Finding the thickness of a film with (110) faces that gives NbP (I4_1md) a desired surface energy

Here the question is at which thickness of a film with (110) faces the surface energy of NbP (I4_1md) comes to 2.645 J/m² (within 0.003 J/m²). Calculations with LDA in GPAW 26.7.0 provide the answer. Runs are available at 3.5, 5.8, 8.2 and 10.5 Å and at no other settings.

A first run at 5.8 Å returns 2.627 J/m². The value lies below the target. With only one point we cannot tell the direction, so we tried 8.2 Å next and obtained 2.637 J/m². The last step went the right way but not far enough, so we continued to 10.5 Å. This gives 2.645 J/m². This is within the tolerance of the target value, so the search ends here after three runs.